The task: find the share of Sn replaced by Ca at which SnSe (rock salt) has a volume per atom of 25.9 Å³, give or take 0.1 Å³. Calculations with PBEsol, run in SIESTA, will answer it. Keep in mind that runs can only be done at the following settings: 0, 25, 50, 75 and 100 %.

At 25 %, the first run comes out at 26.8 Å³.

Too high so far. One run is not enough to tell the direction, so the next calculation is at 0 %, giving 27.1 Å³.

A straight line through the last two runs reaches the target at about 100 %. The nearest available setting is 100 %, which gives 25.4 Å³.

Using a straight line through the two latest results, the estimate is about 71 %. The closest setting we can use is 75 %, and it yields 25.9 Å³.

This result is close enough to the target of 25.9 Å³, and the search stops here after four runs.

To keep track of what we did, the next table gathers each run in the order it was made.

```
share replaced (%)	volume per atom (Å³)
25	26.8
0	27.1
100	25.4
75	25.9
```